Finding the share of Zn replaced by Cd at which ZnCo2Si (P4/mmm) has the desired density

Calculations with r2SCAN, run in VASP 6.6.1, are used to find the share of Zn replaced by Cd that gives ZnCo2Si (P4/mmm) a density of 8.458 g/cm³ within 0.030 g/cm³. The available settings are limited to 0, 33.3, 66.7 and 100 %, and no runs can be made at other values.

The initial run at 0 % gives a value of 8.098 g/cm³.

Since the first run was made at an extreme setting and returned a value that was too low, the search can continue in one direction only. The next run used 66.7 % and gave 8.456 g/cm³.

This value meets the tolerance, and no further runs are needed.